# Finding the biaxial strain in the (0001) plane that gives NbWCN (P3m1) the wanted volume per atom

Using MACE with MACE-MPA-0, I searched for the biaxial strain in the (0001) plane at which the volume per atom of NbWCN (P3m1) comes to 10.72 Å³, within 0.02 Å³. The runs are limited to the following settings: 0, +0.75, +1.5 and +2.25 %.

Run 1 at 0 % comes out at 10.61 Å³. Stretching a crystal usually gives it more volume. Given that the value is too low, +0.75 % is the sensible next setting, and it gives 10.72 Å³. Good enough. The search ends here, after two runs in total.